This search looked for a crystal among 15 crystals of space group Fmmm that contain tungsten whose density came to 17.3 g/cm³ within 0.4 g/cm³, calculating each candidate in turn with PET-OMAD-S in UPET.

The table below gave the known mean atomic mass of each candidate.

```
candidate,mean atomic mass (u)
TaW2Si6,79.7
W3Mo2,148.7
NbW6,170.8
WMo2,125.2
Nb3W2,129.3
Nb2W3,147.5
NbW2Mo2Si10,62.2
MnCoNiW,89.1
W2Mo,154.5
VW2Si6,65.2
VW4,157.3
W2MoSi6,70.2
AgW6,173.0
TiW6,164.4
NbW2Si6,69.9
```

Since earlier results for crystals of space group Fmmm that contain tungsten had mostly paired a higher mean atomic mass with a higher density, this relation was used to pick the next candidate. The search started with AgW6, for which the result was 18.2 g/cm³. Since the value was above the target, the search moved to a lower mean atomic mass with TiW6, at 164.4 u, which gave 17.4 g/cm³. This was the crystal that had been looked for, and the search ended.